### Finding the pressure that gave AlTlAs2 (P4/mmm) a set volume per atom

Goal: a volume per atom of 20.23 Å³ (within 0.08 Å³) for AlTlAs2 (P4/mmm), to be reached by adjusting the pressure. All runs used PBEsol in GPAW. We could run the calculations at 0, 1.5, 3 and 4.5 GPa, and at no other settings.

A first calculation at 0 GPa gave 21.35 Å³. Since the value was too high and pressure lowers the volume per atom, the setting was moved to 3 GPa. That run gave 20.20 Å³. This result was close enough to the target of 20.23 Å³, within the tolerance, and the search was finished. Between the runs, interpolation gave about 2.92 GPa as the setting for exactly 20.23 Å³.